Task: find which of 10 crystals of two elements has a volume per atom of 16.32 Å³, within 0.60 Å³. The volume per atom is calculated for one candidate at a time with PBEsol in the unnamed code. Candidates and their known mean atomic mass:

```
candidate,structure,mean atomic mass (u)
PtSb2,I4/mmm,146.20
TiO2,P2_1/c,26.62
TiSi2,Immm,34.68
LaTl,CsCl type,171.64
ReP,zinc blende,108.59
Ga3Se,Cu3Au type,72.03
Be5Au,F-43m,40.34
Sn3O,P6_322,93.03
MoTe2,Fm-3m,117.05
TiB,zinc blende,29.34
```

The choice is guided by earlier results for crystals of two elements: a higher mean atomic mass there mostly comes with a larger volume per atom.

Starting with Be5Au, the result is 9.33 Å³. Since the value is too low, the next candidate is Sn3O, whose mean atomic mass is higher (93.03 u). Result: 21.65 Å³. The linear estimate from the last two results is a mean atomic mass of about 70.23 u. The closest candidate left is Ga3Se, at 72.03 u, which gives 19.84 Å³. After three runs, the search stops with no crystal found. The results and the guiding rule place the required mean atomic mass between 40.34 u and 72.03 u. None of the remaining candidates lies there, and the nearest value obtained is 19.84 Å³, for Ga3Se.